How pressure controls the mean nearest-neighbour distance of InAu4Sb (F-43m)

Calculations in SevenNet with SevenNet-0 are used here. They should find the pressure at which InAu4Sb (F-43m) reaches a mean nearest-neighbour distance of 2.9681 Å, within 0.0040 Å. We may pick from 0, 2, 4, 6 and 8 GPa. No other setting can be run.

Run one is at 0 GPa. It yields 2.9873 Å. We know that pressure usually brings the atoms closer together. The current value is too high. This points to 4 GPa as the next setting. The result is 2.9467 Å. By a straight line through the last two points, the target lies at about 1.9 GPa. The run at 2 GPa, the nearest setting, gives 2.9657 Å. Close enough. The target of 2.9681 Å is reached, and the search ends after three runs.